Here we search for one setting. What biaxial strain in the (0001) plane brings the band gap of Rb2PdC2 (P-3m1) to 1.472 eV? We accept any result within 0.005 eV. The runs use VASP with PBE. Keep in mind that we cannot pick any setting we like. Runs exist for -1.5, -0.75, 0, +0.75 and +1.5 % and nothing else.

The first run is at 0 %. It gives 1.525 eV. The result lies above the target. One run gives no direction, so we test +0.75 %. That gives 1.497 eV.

A linear estimate gives about +1.42 %. We pick +1.5 %, the closest available setting. The run gives 1.470 eV. That meets the tolerance. No further runs are needed.